Finding the biaxial strain in the (010) plane that gives SiGe (Cm) a chosen in-plane stress

At which biaxial strain in the (010) plane does the in-plane stress of SiGe (Cm) come to −2.8 GPa, within 0.3 GPa? We determine this with PBE in GPAW. Calculations are possible at -1.6, -0.8, +0.8 and +1.6 % and at no intermediate or further settings.

We start at +1.6 % and obtain 2.6 GPa. So far the result is too high, and more stretching needs more tensile stress. The search therefore continues with −0.8 % and obtains −1.4 GPa.

A linear estimate from the last two runs places the target near −1.64 %. We run at −1.6 %, the closest setting available, and obtain −2.9 GPa. With this value inside the tolerance, no further run is needed.